The uniaxial stress of SnPbTeSe (P4/mmm) as a function of strain along [110] under uniaxial stress

At what strain along [110] under uniaxial stress is the uniaxial stress of SnPbTeSe (P4/mmm) equal to −3.117 GPa, within 0.300 GPa? We settle this with LDA calculations in Quantum ESPRESSO. Keep in mind that the runs are limited to -2, -1, +1 and +2 %.

We start at +2 % and get 2.561 GPa. The current value is too high. From physics, more stretching needs more tensile stress, so the search moves on to −1 %. The result is −1.544 GPa. A linear estimate from the last two points puts the target near −2.1 %, so we run at −2 %, the closest setting, and get −3.287 GPa. This lands close enough to −3.117 GPa, and we stop.